Among 11 crystals that contain phosphorus, we seek one with a band gap of 0.17 eV within 0.04 eV. The calculations use RPBE as implemented in GPAW 26.7.0, one candidate at a time.

The following table lists the formation energy of every candidate from earlier calculations.

| candidate | formation energy (eV/atom) |
|---|---|
| Al2InSbP2 (I-4m2) | −0.32 |
| GaP (Pa-3) | −0.23 |
| GaP (R-3m) | −0.28 |
| ScAlGaBP4 (P1) | −0.40 |
| InP (zinc blende) | −0.27 |
| InP (wurtzite) | −0.26 |
| In2SbP (P3m1) | −0.15 |
| LaTaP2Cl2 (R-3m) | −0.62 |
| Ga2InSbP2 (P3m1) | −0.25 |
| Ga2BSbP2 (P3m1) | 0.12 |
| ScAlGaBP4 (Pm) | −0.41 |

Among crystals that contain phosphorus, those with a higher formation energy mostly have a smaller band gap, according to earlier results. The search uses this trend. In2SbP is calculated first. The result is 0.00 eV. The value lies below the target, so we move to a lower formation energy. GaP (Pa-3) has −0.23 eV/atom and gives 0.19 eV. It matches 0.17 eV within the tolerance. The search ends after two runs.